Using MACE-MPA-0 in MACE, I searched for the share of Si replaced by Ge at which the calculated Debye temperature of Si (diamond) equals 334.35 K to within 6.00 K. Calculations can be carried out only at the following settings: 0, 25, 62.5, 87.5 and 100 %.

I began at 62.5 % and obtained 378.66 K. With the result above the target and no direction yet known, I tried 0 % next, which gave 561.65 K. From a linear estimate through the last two points, the target should lie at roughly 78 %. I chose 87.5 % as the nearest available setting, which gave 347.33 K. This step went the right way but fell short, so the next run used 100 %. It gave 331.68 K. This is close enough to 334.35 K to fall within the tolerance, so no further runs were needed. If I interpolate between the runs, I obtain about 97.9 % as the setting giving exactly 334.35 K.